# A crystal with the wanted change in volume per atom, picked from antimony-doped crystals that contain arsenic

Task: among 10 antimony-doped crystals that contain arsenic, find one with a change in volume per atom of 1.0 % to within 0.1 %. Candidates are calculated one after another with PET-OMat-S in UPET. For a start, here is the distance to the site's neighbours of each candidate from earlier calculations.

| candidate | crystal structure | defect | mean distance to neighbours (Å) |
|---|---|---|---|
| GaAs | wurtzite | Sb-doped, cell of 48 atoms | 2.6274 |
| Al5In2As4P3 | R3m | Sb-doped, cell of 42 atoms | 2.6792 |
| InAs | zinc blende | Sb-doped, cell of 32 atoms | 2.7682 |
| AlGaAsP | Pm | Sb-doped, cell of 48 atoms | 2.6151 |
| Ga2AsP | R3m | Sb-doped, cell of 28 atoms | 2.6043 |
| Al3Ga2InAs6 | Cm | Sb-doped, cell of 24 atoms | 2.6638 |
| Al3InAs3P | R3m | Sb-doped, cell of 48 atoms | 2.6417 |
| K2SnAs2 | Ibam | Sb-doped, cell of 30 atoms | 2.6649 |
| Na2Mn2AsP | P4mm | Sb-doped, cell of 24 atoms | 2.6112 |
| NaLiSn4As4 | P2/m | Sb-doped, cell of 30 atoms | 2.7098 |

The choice is guided by earlier results for antimony-doped crystals that contain arsenic, where a larger distance to the site's neighbours mostly came with a smaller change in volume per atom. We started with Sb-doped Ga2AsP. Its change in volume per atom comes out at 1.8 %. Since the value exceeds the target, the next candidate is Sb-doped GaAs, whose distance to the site's neighbours is larger at 2.6274 Å. Its result is 1.0 %. That settles it: this is the crystal we were looking for.